Among 10 crystals of space group R3m, I looked for one with a maximum zone-centre phonon frequency without LO shift of 416.8 cm⁻¹ (within 20.0 cm⁻¹), calculating candidates one by one with PET-OMat-S in UPET. The mean nearest-neighbour distance of each candidate is known from earlier calculations and is listed below.

| candidate | mean nearest-neighbour distance (Å) |
|---|---|
| Ga2Cu2Pt | 2.6161 |
| K4ZnSeC | 2.7048 |
| AlIn4P2N3 | 2.2130 |
| WMoGe | 2.6789 |
| Al2GaTlBAs5 | 2.3997 |
| Ta3AlNi8 | 2.5004 |
| TiCuW2 | 2.7548 |
| TiNbSiC | 2.2940 |
| InB6Sb7 | 2.3368 |
| Fe3Ni3Pt | 2.4950 |

For crystals of space group R3m, previous results indicate that the mean nearest-neighbour distance and the maximum zone-centre phonon frequency without LO shift tend to move in opposite directions: where the mean nearest-neighbour distance is larger, the maximum zone-centre phonon frequency without LO shift is mostly lower. This informs the order of candidates.

1. For the first candidate, TiNbSiC, the maximum zone-centre phonon frequency without LO shift comes out as 632.1 cm⁻¹.
2. Since the result is above the target, I chose a crystal with a larger mean nearest-neighbour distance, namely Ta3AlNi8 (2.5004 Å), which gave 406.8 cm⁻¹.

This crystal is therefore the one that was sought.